The study seeks the pressure at which HfB2 (P6/mmm) has a c-axis product of resistivity and mean free path of 22.892 ×10⁻¹⁶ Ω m², within 0.010 ×10⁻¹⁶ Ω m². We run r2SCAN in the unnamed plane-wave code to find it. Runs are available at 0, 2.5, 5, 7.5 and 10 GPa and at no other setting.

We start at 0 GPa and obtain 23.187 ×10⁻¹⁶ Ω m².

The opening run at the edge of the range returns a value above the target. That leaves settings on one side only, and 2.5 GPa comes next, with a result of 23.097 ×10⁻¹⁶ Ω m².

A straight line through the two latest points meets the target near 8.2 GPa. At 7.5 GPa, the closest available setting, we obtain 22.951 ×10⁻¹⁶ Ω m².

Drawing a straight line through the last two results places the target near 9.5 GPa. We take 10 GPa, the nearest setting we can use, and obtain 22.889 ×10⁻¹⁶ Ω m².

With this the search reaches 22.892 ×10⁻¹⁶ Ω m² within the tolerance and stops.